I searched for the biaxial strain in the (10-10) plane that gives TaNbC2 (P-6m2) a density of 10.68 g/cm³, accepting a deviation of 0.04 g/cm³. All runs used PBE with GPAW 26.7.0. Runs are possible at -1.2, 0, +1.2 and +2.4 % and at no other settings.

At 0 %, the calculation gives 10.78 g/cm³.

At this point the result is too high. It is known that stretching a crystal usually lowers its density, so the search moves to +1.2 %. This gives 10.60 g/cm³.

The search ends without a suitable setting. The target of 10.68 g/cm³ lies between the results for 0 % and +1.2 %, which are neighbouring settings, but neither result falls within the tolerance. The closer of the two is +1.2 %, with 10.60 g/cm³. A linear interpolation between the two results reaches the target at roughly +0.7 %.